### Screening crystals of four elements for a wanted value of the minimum direct gap

The task is to find, among 10 crystals of four elements, one with a minimum direct gap of 1.99 eV ± 0.07 eV. Candidates are calculated one after another with PBEsol in GPAW 26.7.0. Earlier calculations give the volume per atom for every candidate, as the following table shows.

```
candidate,volume per atom (Å³)
YTi2NbO8 (I-4),10.75
MgScTe2I (I-4m2),33.65
Na6AsPSe8 (P-4),23.98
Zr2HfTiS8 (P-42m),19.43
TaNb2SbO10 (Pm),13.75
AlCdPS (R3m),22.17
SrTi2PbO6 (I-42m),11.95
ZrHfSi2O8 (Imm2),10.28
Ba3SrSn4O12 (Pmm2),13.85
InTl2BiF6 (Fm-3m),20.70
```

Among crystals of four elements, a larger volume per atom has mostly gone together with a smaller minimum direct gap in earlier results. The search uses this as a guide. Candidate 1 is InTl2BiF6, giving 1.32 eV. The value is too low. We move to a smaller volume per atom and take Ba3SrSn4O12 (13.85 Å³), which gives 1.29 eV. Ba3SrSn4O12 takes the value further from the target, not closer, which shows that the volume per atom is only part of the picture. The search carries on. Because the last result falls short of the target, ZrHfSi2O8 is taken next for its smaller volume per atom of 10.28 Å³. Its result is 3.01 eV. A linear estimate from the last two results places the target near a volume per atom of 12.40 Å³. The closest remaining candidate is SrTi2PbO6, with 11.95 Å³, which yields 1.99 eV. This crystal is the one that was looked for, so the search ends here.